### Screening crystals that contain cadmium for a given band gap

Which of 14 crystals that contain cadmium has a band gap of 2.984 eV, within 0.100 eV? The band gap is calculated with PBE in GPAW, one candidate at a time. Before these calculations, the structures were relaxed with a different method, PBEsol. Each candidate is listed below with its known mean atomic mass.

| candidate | mean atomic mass (u) |
|---|---|
| Cd2SnO4 (Imma) | 58.2 |
| Mg3CdF8 (Amm2) | 28.1 |
| ZnCd3HgS5 (Cm) | 76.3 |
| CdHgTeSe (Pmm2) | 129.9 |
| Cd2AsI (R3m) | 106.7 |
| Rb2CdPbCl6 (P4/mmm) | 70.3 |
| Cd2TeSe (Pmc2_1) | 107.8 |
| Li2ZnCdP2 (R3m) | 42.3 |
| CdF2 (fluorite) | 50.1 |
| CdSnPbS3 (I4mm) | 89.1 |
| Cd4TeSe2S (P3m1) | 95.9 |
| Cd6SeS5 (Cm) | 76.1 |
| InCd2AsO2 (I4/mmm) | 74.4 |
| Cd3Pt3Pb2 (Pmm2) | 167.1 |

Earlier work on crystals that contain cadmium shows a trend. A higher mean atomic mass mostly comes with a smaller band gap. The next candidate is chosen with this in mind.

The search begins with CdSnPbS3, which gives a band gap of 0.000 eV.

This lies below the target. We therefore try Mg3CdF8, whose mean atomic mass is lower, at 28.1 u. Its result is 4.918 eV.

A straight line through the last two results puts the target at a mean atomic mass of about 52.1 u. Of the crystals left, CdF2 comes nearest, with 50.1 u. It gives 3.051 eV.

This meets the target of 2.984 eV, so the search ends here.